Goal: among 9 crystals of space group R32, find one with an elastic constant C44 of 14.4 GPa within 1.0 GPa. Each candidate is calculated in turn with PBE using the unnamed plane-wave code.

The formation energy of each candidate is known from earlier calculations, as listed below.

```
candidate  formation energy (eV/atom)
YInO3                           −2.50
Sc4S3O3                         −2.51
ScGaO3                          −2.61
GaInO3                          −1.62
YGaO3                           −2.55
GeSnO3                          −1.14
YAlO3                           −3.08
ScAlO3                          −3.17
YTlO3                           −2.04
```

The choice is guided by earlier results for crystals of space group R32: where the formation energy is higher, the elastic constant C44 is mostly lower.

Starting with YTlO3 gives 33.9 GPa. With the value too high, GaInO3 is tried next for its higher formation energy of −1.62 eV/atom. Result: 60.0 GPa. Against expectation, GaInO3 lands further from the target. Clearly formation energy alone does not decide, and the search continues. Since the result exceeds the target, GeSnO3 follows, with a higher formation energy of −1.14 eV/atom, and yields 15.0 GPa. The search ends here, after three runs: this crystal meets the target, 14.4 GPa.